## Cadmium-doped crystals screened by substitution energy

PBEsol calculations in VASP, done one candidate at a time, are used to find which of 9 cadmium-doped crystals has a substitution energy within 0.10 eV of 3.15 eV.

The following table collects the distance to the site's neighbours of the candidates, as obtained in earlier calculations.

| candidate | crystal structure | defect | mean distance to neighbours (Å) |
|---|---|---|---|
| Ag3Sb | Pmm2 | Cd-doped, cell of 32 atoms | 3.027 |
| TlMo3Te3 | P6_3/m | Cd-doped, cell of 28 atoms | 3.506 |
| Li2Ta2PbO7 | I4/mmm | Cd-doped, cell of 24 atoms | 2.200 |
| MgZnAg6 | P4/mmm | Cd-doped, cell of 32 atoms | 2.894 |
| LiH2N | I-4 | Cd-doped, cell of 32 atoms | 2.299 |
| Al3In | I4/mmm | Cd-doped, cell of 32 atoms | 3.019 |
| ScGa2InO6 | R3 | Cd-doped, cell of 40 atoms | 2.214 |
| AlIn4P5 | R3m | Cd-doped, cell of 30 atoms | 2.518 |
| LaPtSb | half-Heusler | Cd-doped, cell of 24 atoms | 3.015 |

For cadmium-doped crystals, earlier results suggest that the substitution energy is mostly lower where the distance to the site's neighbours is larger. We use this as a guide.

Starting with Cd-doped Li2Ta2PbO7, we obtain 3.72 eV. The value is too high. Cd-doped LiH2N, whose distance to the site's neighbours is larger at 2.299 Å, comes next and gives 3.18 eV. That is within the tolerance, so the search ends with this crystal.